**Pressure at which GaBP2 (P-4m2) attains the wanted lattice parameter a**

The pressure at which the lattice parameter a of GaBP2 (P-4m2) reaches 3.4619 Å within 0.0020 Å is sought. It is determined by PET-OMat-S calculations with UPET 0.3.1. Only 0, 1.5, 3 and 4.5 GPa are supported as settings for new runs.

Starting at 0 GPa, the result is 3.5083 Å. It is known that pressure usually shortens the lattice parameters. With the current value too high, 3 GPa was therefore chosen next, and 3.4762 Å was obtained. A linear estimate from the last two runs puts the target near 4.3 GPa. At 4.5 GPa, the closest setting available, 3.4610 Å is obtained. The target of 3.4619 Å is thus met within the tolerance, and the search is concluded after three runs.